Pressure needed for a given lattice parameter b in Sr2CrN3 (P-1)

At what pressure is the lattice parameter b of Sr2CrN3 (P-1) equal to 5.8253 Å, within 0.0090 Å? PBEsol calculations in SIESTA give the answer. The available settings are 0, 3, 6 and 12 GPa, and no others can be run.

Starting at 0 GPa gives 5.9290 Å. 3 GPa comes next, because pressure usually shortens the lattice parameters and the value so far is too high. It gives 5.8741 Å. A straight line through the two latest runs points to about 5.7 GPa. The run at 6 GPa, closest to it, gives 5.8266 Å. Close enough to the target. Search finished after three runs.